A search over biaxial strain in the (0001) plane for a chosen density of CoNi2Cu2 (R3m)

The aim was to find the biaxial strain in the (0001) plane at which the density of CoNi2Cu2 (R3m) reached 9.28 g/cm³, within 0.02 g/cm³. This was done with PBEsol calculations in the unnamed plane-wave code. Only the settings -1.5, -0.75, 0, +0.75 and +1.5 % were available for the runs.

The first run, at 0 %, gave 9.41 g/cm³.

Because stretching a crystal usually lowers its density, and the value obtained so far was too high, the appropriate next setting was +1.5 %. It gave 9.22 g/cm³.

A linear estimate from the last two runs put the target at about +1.03 %, so the next run was made at the nearest available setting, +0.75 %. It gave 9.31 g/cm³.

For +0.75 % and +1.5 %, two neighbouring settings, the results enclosed the target of 9.28 g/cm³ without either coming within the tolerance. I therefore recorded +0.75 % as the closest, with 9.31 g/cm³. Along a straight line between the two results, the target was reached at about +1.00 %.